This search covers 13 crystals that contain carbon. The goal is a mean nearest-neighbour distance of 1.61 Å, within 0.03 Å. Candidates are calculated one at a time with r2SCAN+D4 in the unnamed plane-wave code. Each candidate comes with a known mean atomic mass. Here are the values.

\begin{tabular}{lr}
\hline
candidate & mean atomic mass (u) \\
\hline
LiH3Se3C (Pna2\_1) & 32.4 \\
HC5SIO (P2\_1/c) & 26.2 \\
C5F4 (P2\_1/c) & 15.1 \\
H2C4SN (P2\_1/c) & 12.0 \\
LiH3CS3 (Pna2\_1) & 14.8 \\
H8C13O (P2/c) & 8.2 \\
As2H2C9S2Cl2 (P-1) & 23.2 \\
HC4BrN (P-1) & 20.4 \\
HgH4C3Br2N (P-1) & 37.7 \\
Al4CN2O (I-42m) & 20.5 \\
SiC (R3m) & 20.0 \\
SeC2S2N2 (Pnma) & 27.9 \\
H8C13S (P2/c) & 8.9 \\
\hline
\end{tabular}

Among crystals that contain carbon, a higher mean atomic mass mostly goes with a larger mean nearest-neighbour distance. This is known from earlier results. It guides the choice of candidates.

1. We start with H2C4SN. The result is 1.26 Å.
2. The last result is too low. We therefore try HC5SIO, whose mean atomic mass of 26.2 u is higher. This gives 1.39 Å.
3. We are below the target. Next is LiH3Se3C, with a higher mean atomic mass of 32.4 u. Its result is 1.60 Å.

This is the crystal we were looking for. The search stops here.